## Search over share of P replaced by As for a wanted maximum zone-centre vibration frequency of Ca2PI (R-3m)

For Ca2PI (R-3m), the share of P replaced by As was sought at which the maximum zone-centre vibration frequency equals 230.41 cm⁻¹, within 2.00 cm⁻¹. The answer was obtained from PBEsol calculations in VASP 6.6.1. Only 0, 33.3, 66.7 and 100 % are available as settings for these runs.

A first run was made at 0 % and gave 274.39 cm⁻¹. Since the first run already used an extreme setting and its value came out too high, the search could only continue in one direction. The next run was made at 66.7 %, which gave 263.76 cm⁻¹. The last step went the right way but not far enough, so 100 %, further on, was run next. It gave 230.77 cm⁻¹. The target of 230.41 cm⁻¹ is met within the tolerance, so no further runs were needed.

All runs described above are listed below in the order in which they were made.

<table>
<tr><th>share replaced (%)</th><th>max. vibration at Γ (cm⁻¹)</th></tr>
<tr><td>0</td><td>274.39</td></tr>
<tr><td>66.7</td><td>263.76</td></tr>
<tr><td>100</td><td>230.77</td></tr>
</table>